**Finding the biaxial strain in the (0001) plane that gives Hf3Ge3N8 (P-6) the wanted volume per atom**

We want the biaxial strain in the (0001) plane at which Hf3Ge3N8 (P-6) has a volume per atom of 14.174 Å³, within 0.030 Å³. The calculations for this are done with r2SCAN in VASP. Only the settings -3, -2, -1 and 0 % can be used for the runs, so we have to pick from this list.

For a start, we try 0 %, which gives 14.576 Å³.

So far the value is too high. Here some physics helps: stretching a crystal usually gives it more volume. Following that, we try -1 % and get 14.381 Å³.

A straight line through the last two runs reaches the target at about -2.1 %. The nearest setting available is -2 %, and it gives 14.182 Å³.

This result is within the tolerance, and we are done after three runs.

To sum up, this table shows each run we made, in the same order as in the text.

```
strain (%)  volume per atom (Å³)
0                         14.576
-1                        14.381
-2                        14.182
```